**Electron affinity across films with (010) faces that contain selenium: a search for a target value**

Which of 10 films with (010) faces that contain selenium has an electron affinity of 4.27 eV, within 0.05 eV? We calculate the electron affinity candidate by candidate with LDA in VASP. Before the search starts, we list the band gap of each candidate from earlier calculations.

| candidate | crystal structure | film | band gap (eV) |
|---|---|---|---|
| Pt2TeSeS2(010) | Cm | 3.8 Å | 0.441 |
| Zn3Hg2Te4Se(010) | Imm2 | 6.5 Å | 0.742 |
| Pb2SeS(010) | C2/m | 4.2 Å | 1.524 |
| GeSe2(010) | Fdd2 | 9.7 Å | 1.303 |
| Ge2Sb2Se5(010) | Cm | 11.2 Å | 0.455 |
| TaSeN(010) | P2_1/c | 5.7 Å | 0.410 |
| Sb4Te3Se3(010) | Cm | 6.2 Å | 0.276 |
| LiSbSe2(010) | Cm | 8.4 Å | 0.162 |
| Bi3SbTe5Se(010) | Cm | 8.6 Å | 0.298 |
| MgZn2SeS2(010) | – | 12 Å, Se at the surface | 2.119 |

Among films with (010) faces that contain selenium, a larger band gap has mostly gone together with a smaller electron affinity in earlier results, and the search makes use of this.

We begin with Pb2SeS(010) and find 3.47 eV. Too low. Next comes Zn3Hg2Te4Se(010), with a smaller band gap of 0.742 eV. We obtain 4.28 eV. This crystal matches the target of 4.27 eV, and the search stops after two runs.